Here the biaxial strain in the (0001) plane is varied until the mean nearest-neighbour distance of ScAl2InO6 (R3) lies within 0.0010 Å of 1.9038 Å. Every run uses PET-OMAD-S and the program UPET. The calculations can be carried out only at the following settings: -3, -2, -1 and 0 %.

The opening run is made at 0 %, and it returns 1.9236 Å.

It is known that stretching a crystal usually moves its atoms apart. With the present result too high, that points us towards -1 %, and the calculation there gives 1.9133 Å.

Drawing a straight line through the two most recent results, we expect the target near -1.9 %. We therefore run at -2 %, the closest setting to hand, and obtain 1.9034 Å.

We are within the tolerance, so the search is complete.